Which of 11 crystals that contain nickel has a band gap of 3.955 eV, within 0.200 eV? I calculate the band gap with HSEsol in VASP, one candidate at a time. Before these calculations, the structures were relaxed with PBE. The mean atomic mass of each candidate is already known and is listed below.

| candidate | mean atomic mass (u) |
|---|---|
| NiH4Cl2O2 (C2/m) | 18.40 |
| Co4NiPdPt2O8 (C2/m) | 57.44 |
| TiNiSi (half-Heusler) | 44.88 |
| KNiF3 (cubic perovskite) | 30.96 |
| Cs2NiF6 (Fm-3m) | 48.72 |
| Li3Ni2SbO6 (C2/c) | 29.66 |
| Cs2Ni3Se4 (Fmmm) | 84.20 |
| CaNiSi2O6 (C2/c) | 25.09 |
| K2NiF6 (Fm-3m) | 27.88 |
| Na2NiF6 (Fm-3m) | 24.30 |
| Ni2PI (P-6m2) | 68.81 |

Among crystals that contain nickel, those with a higher mean atomic mass have mostly shown a smaller band gap in earlier results. I relied on this when selecting candidates.

The first candidate is Co4NiPdPt2O8, with a band gap of 0.000 eV.

Since the value is below the target, I choose NiH4Cl2O2, whose mean atomic mass is lower at 18.40 u. Its result is 4.174 eV.

A straight line through the last two results puts the target at a mean atomic mass of about 20.45 u. Of the remaining candidates, Na2NiF6 comes nearest (24.30 u), and it gives 3.921 eV.

With this result, the search is complete. This is the crystal I was after.